Tuning the minimum direct gap of AlSb (wurtzite) by strain along [0001] under uniaxial stress

Goal: find the strain along [0001] under uniaxial stress at which AlSb (wurtzite) has a minimum direct gap of 1.468 eV, within 0.010 eV. We use HSE06@PBE calculations in GPAW 26.7.0. Structure relaxation was done with r2SCAN prior to the calculations listed here. Values are available at -2.25, -1.5, -0.75 and 0 %. Other settings have no entries.

The search begins at 0 %, with a result of 1.589 eV.

The first run used a setting at one end of the range. Its result was too high. Only settings on one side are left. The next run uses -1.5 % and gives 1.468 eV.

That is within the tolerance. In total the search took two runs.